This entry records a search for the pressure at which LiTa2AgS6 (Cmmm) has a volume per atom of 19.89 Å³, to within 0.07 Å³. All runs use r2SCAN in VASP 6.6.1. Only the settings 0, 1.5, 3, 4.5 and 6 GPa were available for the calculations.

The first run, at 0 GPa, gave 20.09 Å³. Given that pressure lowers the volume per atom, a value that is too high indicates on which side the next setting should lie. Accordingly, 1.5 GPa was chosen and gave 19.74 Å³. No available setting gives a result within the tolerance. The two settings on either side of the target of 19.89 Å³ are 0 GPa and 1.5 GPa, and the closer of them is 1.5 GPa, which gave 19.74 Å³. Linear interpolation between their results indicates a setting of about 0.9 GPa.